Fe (hcp): finding the thickness of a film with (0001) faces that gives the wanted surface energy

Here the goal is a surface energy of 1.841 J/m² for Fe (hcp), within 0.030 J/m², and the setting to vary is thickness of a film with (0001) faces. All runs use SevenNet-l3i5 in SevenNet. Runs were only possible at 3.8, 9.6, 15.4 and 21.1 Å, so the answer is limited to those points.

Starting at 15.4 Å, the result is 1.952 J/m². That is too high, and one run doesn't show which way to go, so the second run is at 21.1 Å. It gives 1.977 J/m².

Since the result got worse, the next try is on the opposite side, at 9.6 Å, with 1.855 J/m². Close enough: the result is within tolerance, and three runs were needed in total.